**Searching crystals of space group Pm for a target minimum optical phonon frequency**

The aim is to find, among 9 crystals of space group Pm, a crystal whose minimum optical phonon frequency comes to 36.1 cm⁻¹ within 1.0 cm⁻¹. The minimum optical phonon frequency of one candidate at a time is calculated with r2SCAN in VASP 6.6.1. Earlier calculations supply the mean nearest-neighbour distance of the candidates, and the table below gathers these values.

```
candidate    mean nearest-neighbour distance (Å)
Al2Ga2SbAs3                               2.4811
Al2Ga2SbP3                                2.4011
Al3GaSb2As2                               2.5262
Al3Ga2InSb6                               2.6754
Al2Ga2Sb3P                                2.5258
Al2Ga2SbN3                                2.0019
Al4SeS3                                   2.3149
Si7Ge                                     2.3547
Ga4SeS3                                   2.3378
```

Since earlier results for crystals of space group Pm show that those with a larger mean nearest-neighbour distance mostly have a lower minimum optical phonon frequency, the mean nearest-neighbour distance served as a guide in choosing the next candidate. The first candidate is Si7Ge, which gives 90.5 cm⁻¹. The result is too high. A crystal with a larger mean nearest-neighbour distance is chosen next, namely Al3Ga2InSb6, with 2.6754 Å, and the calculation gives 36.0 cm⁻¹. That result matches the target of 36.1 cm⁻¹, so this crystal is the one that was sought.